Search for a given minimum direct gap among crystals that contain silicon

Among 12 crystals that contain silicon, one is sought whose minimum direct gap equals 1.7 eV, to within 0.2 eV. Candidates are calculated one after another with HSEsol, using VASP 6.6.1. Structural relaxation preceded these calculations and was performed with PBEsol. The mean atomic mass of each candidate is already known and is listed in the following table.

| candidate | mean atomic mass (u) |
|---|---|
| SiSn (Imm2) | 73.40 |
| ZrSi4GeN8 (Pm) | 27.73 |
| SiGeO4 (Cmmm) | 27.45 |
| SiGeSn2 (R3m) | 84.53 |
| CrSi2 (P6_222) | 36.06 |
| RuSi (P2_13) | 64.58 |
| SnSiO4 (F-43m) | 35.13 |
| SiGeSnPbO8 (P2) | 46.22 |
| Si3PbC4 (P3m1) | 42.44 |
| ZrSi3O8 (Cmmm) | 25.29 |
| SiCO4 (F-43m) | 17.35 |
| SiSe2 (P6_222) | 62.01 |

The choice of candidates rests on earlier findings for crystals that contain silicon, according to which their mean atomic masses and minimum direct gaps mostly vary in opposite directions.

1. The first calculation concerns SiGeSnPbO8 and yields a minimum direct gap of 2.6 eV.
2. The value lies above the target. The next candidate is therefore SiSe2, with a higher mean atomic mass of 62.01 u, and its calculation yields 1.9 eV.

The value lies within the tolerance of the target, and the crystal sought has been identified after two runs.